Among 10 crystals of 5 elements, we seek one whose formation energy is -0.36 eV/atom, to within 0.09 eV/atom. Each candidate is calculated in turn with SevenNet-0, using SevenNet 0.13.0. The table below lists the mean nearest-neighbour distance of the candidates, as obtained in earlier calculations.

\begin{tabular}{lrr}
\hline
candidate & structure & mean nearest-neighbour distance (Å) \\
\hline
Ba2Ca2Li3MgZn4 & Pm & 3.0142 \\
Ti3Co2NiSi2Ge & Pm & 2.4236 \\
Al4Ga2As4PN & C222 & 2.2560 \\
LiTaNbHO6 & R3 & 1.7645 \\
SrLi2TaNbO7 & P4/mmm & 2.0580 \\
Sc2AlGa4InO12 & P1 & 1.8958 \\
K2LaScNb4O12 & I4/mmm & 2.1765 \\
Ga2CuAgTe3Se & P1 & 2.5515 \\
MgHfZnSnO6 & R3 & 2.0386 \\
KCdGeO3F & P-6m2 & 1.9851 \\
\hline
\end{tabular}

For crystals of 5 elements, earlier results indicate that the formation energy is mostly higher where the mean nearest-neighbour distance is larger. The choice of candidate is guided accordingly.

For Sc2AlGa4InO12, the first candidate, the formation energy is found to be -2.37 eV/atom. As the result is too low, we proceed to Ga2CuAgTe3Se, whose mean nearest-neighbour distance of 2.5515 Å is larger. The calculation gives -0.33 eV/atom. This meets the requirement, and the search is complete after two runs.